# Finding the share of Ba replaced by Sr that gives BaTiO3 (R3m) a wanted lattice parameter c

At which share of Ba replaced by Sr does the lattice parameter c of BaTiO3 (R3m) reach 6.96 Å, within 0.02 Å? We answer this with PBE calculations in VASP 6.6.1. Only the settings 0, 33.3, 66.7 and 100 % are available for runs.

A first run at 66.7 % gives 6.93 Å. The result lies below the target. A second run at 33.3 % shows which way to go: it gives 7.01 Å. No setting hits the target. The neighbours 33.3 % and 66.7 % give results on either side of 6.96 Å, but neither is within the tolerance. The closer one is 66.7 %, with 6.93 Å. A straight line between the two reaches 6.96 Å at about 54 %.